Among 9 crystals that contain titanium, one with a density of 4.07 g/cm³, within 0.10 g/cm³, was sought. Candidates were calculated one after another with r2SCAN+D3(BJ), using GPAW 26.7.0.

Below, the already known mean atomic mass is listed for every candidate.

| candidate | structure | mean atomic mass (u) |
|---|---|---|
| MgTiSe3 | P4mm | 61.82 |
| TiSe5 | Cmcm | 73.79 |
| TiSe2 | Pa-3 | 68.60 |
| Zr2TiSe6 | C2/m | 78.24 |
| Ti2Te5Se | Pm | 101.59 |
| TiWSe4 | Pmma | 91.27 |
| TiSiP2I2 | Pm | 65.28 |
| TiSeS | P6_3mc | 52.97 |
| TiSb2O6F2 | P-3m1 | 38.67 |

The choice of candidates followed earlier results for crystals that contain titanium, in which a higher mean atomic mass mostly came with a higher density.

1. Ti2Te5Se was calculated first. Its density was 6.55 g/cm³.
2. Since the value exceeded the target, the next candidate was MgTiSe3, with a lower mean atomic mass of 61.82 u. Its result was 3.61 g/cm³.
3. A linear estimate from the last two results placed the target near a mean atomic mass of 68.04 u. The closest candidate left was TiSe2, with 68.60 u, which gave 5.53 g/cm³.
4. From the last two results, a straight line gave a mean atomic mass of about 63.44 u for the target. TiSiP2I2, at 65.28 u, was the nearest remaining crystal and gave 4.11 g/cm³.

This crystal matched the target of 4.07 g/cm³, and the search was ended after four runs.